# Finding the biaxial strain in the (100) plane that gives SiGeN2O (P2_1) its target volume per atom

Goal: find the biaxial strain in the (100) plane at which the volume per atom of SiGeN2O (P2_1) reaches 13.325 Å³, within 0.020 Å³. We run PBE calculations in VASP. We can run the calculations only at -0.75, 0, +0.75 and +1.5 %.

We begin with 0 %, which yields 13.185 Å³. The current value is too low. Because stretching a crystal usually gives it more volume, the search continues with +0.75 % and gets 13.328 Å³. This is within the tolerance, so the search stops here. We interpolate between runs and find that exactly 13.325 Å³ corresponds to about +0.734 %.